# Adjustment of the lattice parameter a of LaScSi2O7 (C2) by pressure

The question addressed here is what pressure gives LaScSi2O7 (C2) a lattice parameter a of 6.81 Å, within 0.01 Å. It is answered by a sequence of PBEsol calculations in VASP. Calculations are available only at the following settings: 0, 4, 8, 12 and 16 GPa.

Starting at 8 GPa, the value obtained is 6.85 Å. So far the result is too high. It is known that pressure usually shortens the lattice parameters. The search therefore moves to 16 GPa, which yields 6.75 Å. A straight line through the last two runs reaches the target at about 11.2 GPa. The nearest available setting is 12 GPa, which gives 6.81 Å. With this result inside the tolerance, the search is complete after three runs.

The table that follows gathers all of the runs described above, in their original order.

| pressure (GPa) | a (Å) |
|---|---|
| 8 | 6.85 |
| 16 | 6.75 |
| 12 | 6.81 |